We search for the pressure that brings the volume per atom of Ga2CuAuO4 (P-6m2) to 11.014 Å³ ± 0.030 Å³. All runs use r2SCAN in VASP. The available settings are 0, 3, 6 and 9 GPa. No other settings can be run.

At 0 GPa, the first run gives 11.531 Å³.

So far the value is too high. We know that pressure lowers the volume per atom. The search therefore moves to 3 GPa and obtains 11.341 Å³.

A straight line through the last two runs reaches the target at about 8.2 GPa. The nearest available setting is 9 GPa. It gives 11.002 Å³.

The result meets the target of 11.014 Å³ within the tolerance. The search ends after three runs.

The following table gives every run in sequence.

```
pressure (GPa)  volume per atom (Å³)
0                             11.531
3                             11.341
9                             11.002
```